## Setting the density of TiVSiGe (Pmm2) by biaxial strain in the (001) plane

At what biaxial strain in the (001) plane does the density of TiVSiGe (Pmm2) reach 5.47 g/cm³, within 0.01 g/cm³? Calculations with PBE in VASP answer this. Calculations can be done for 0, +1.2, +2.4 and +3.6 % and for no other setting.

At 0 %, the result is 5.60 g/cm³.

The value so far is too high. Since stretching a crystal usually lowers its density, the next setting is +2.4 %. It gives 5.47 g/cm³.

The target is 5.47 g/cm³, and this result lies within the tolerance. We stop here.